# The density of states near the Fermi level of crystals that contain antimony and the search for a given value

Using vdW-DF-C09 in SIESTA, I calculated the density of states near the Fermi level for one candidate at a time, to find which of 8 crystals that contain antimony reaches 0.342 states/eV per atom within 0.010 states/eV per atom. Earlier calculations provide the mean nearest-neighbour distance for all of the candidates, which I list here.

<table>
<tr><th>candidate</th><th>structure</th><th>mean nearest-neighbour distance (Å)</th></tr>
<tr><td>GaSb</td><td>R-3m</td><td>2.580</td></tr>
<tr><td>NiSb2Te4</td><td>R-3m</td><td>2.870</td></tr>
<tr><td>GaSbTe2Se</td><td>R3m</td><td>2.864</td></tr>
<tr><td>LaTi2SbO6</td><td>Cm</td><td>2.041</td></tr>
<tr><td>InBSbAs</td><td>R3m</td><td>2.318</td></tr>
<tr><td>GaB3SbN3</td><td>Pmm2</td><td>1.576</td></tr>
<tr><td>AlSbAsP</td><td>R3m</td><td>2.402</td></tr>
<tr><td>Ni3Sn3Sb</td><td>Cm</td><td>2.583</td></tr>
</table>

Earlier results for crystals that contain antimony show that those with a larger mean nearest-neighbour distance mostly have a higher density of states near the Fermi level. I used this to guide the choice of candidates.

1. I began with GaB3SbN3, whose density of states near the Fermi level came out as 0.146 states/eV per atom.
2. Since this falls short of the target, I turned to a crystal with a larger mean nearest-neighbour distance, namely LaTi2SbO6 (2.041 Å), and obtained 0.168 states/eV per atom.
3. The result being too low, the next candidate was AlSbAsP, which has a larger mean nearest-neighbour distance (2.402 Å). It gave 0.404 states/eV per atom.
4. On a straight line through the two latest results, the target corresponds to a mean nearest-neighbour distance of about 2.307 Å. Among the remaining crystals, InBSbAs is closest at 2.318 Å. It gave 0.343 states/eV per atom.

This crystal is therefore the one sought, found after four runs.